Question: which strain along [1-100] under uniaxial stress gives Zr2SN2 (P6_3/mmc) a transverse strain of 0.83 %, to within 0.10 %? Runs with the unnamed plane-wave code at the r2SCAN level settle it. We can run at -3, -1.5, +1.5 and +3 % and at no other setting.

First result: −0.48 %, at +1.5 %.

Because a crystal that is stretched in one direction usually shrinks across it, a result that is too low points to −1.5 %. That run gives 0.51 %.

A straight line through the last two runs reaches the target near −2.5 %. The nearest available setting, −3 %, gives 1.04 %.

Neither −3 % nor −1.5 %, which are neighbours among the available settings, gives a result within tolerance, although 0.83 % lies between the two. The nearest result is 1.04 %, from −3 %. Interpolating linearly gives about −2.4 %.